We searched for the pressure that brings the Drude plasma energy of NiSi2 (fluorite) to 5.50 eV within 0.01 eV, calculating each setting with PBEsol in the unnamed plane-wave code. The available runs are restricted to 0, 2, 4, 6 and 8 GPa, and intermediate settings were not computed.

A first calculation at 8 GPa yields 5.36 eV. With the first run at an extreme setting giving too low a value, there was only one way to go, and 6 GPa was run next, giving 5.38 eV. Since the value moved toward the target without reaching it, we went on to 4 GPa, which yields 5.42 eV. The last two runs, joined by a straight line, suggest roughly 0.0 GPa, and the nearest setting we could use, 0 GPa, yields 5.54 eV. By a linear estimate from the last two results the target lies near 1.3 GPa, so the next run was at 2 GPa, the closest available, giving 5.50 eV. That is close enough to the target, 5.50 eV, and the search stops here after five runs.